We sought, among 10 crystals of space group Cmc2_1 that contain selenium, a crystal with a minimum optical phonon frequency of 30.32 cm⁻¹, within 1.00 cm⁻¹. The minimum optical phonon frequency was calculated for one candidate at a time with PBEsol in the unnamed plane-wave code.

The volume per atom of each candidate, as known from earlier calculations, is listed in the table below.

| candidate | volume per atom (Å³) |
|---|---|
| Mg2CdSeS2 | 24.3 |
| Cu2GeSe2S | 20.0 |
| Zn2CdSeS2 | 21.9 |
| CdHg2Se2S | 27.4 |
| Cd3TeSe2 | 30.0 |
| Ag2SnTe2Se | 30.5 |
| Ag2SiSe3 | 23.9 |
| CdHg2SeS2 | 26.2 |
| MgCd2Se3 | 27.5 |
| Ag2SnSeS2 | 24.7 |

Earlier results for crystals of space group Cmc2_1 that contain selenium show that those with a larger volume per atom mostly have a lower minimum optical phonon frequency, and this trend was used to guide the choice of candidates.

We began with Ag2SnTe2Se, obtaining a minimum optical phonon frequency of 20.94 cm⁻¹.

The value lies below the target. The next candidate, MgCd2Se3, has a smaller volume per atom of 27.5 Å³ and yields 31.29 cm⁻¹.

This crystal meets the requirement, and no further candidates were examined.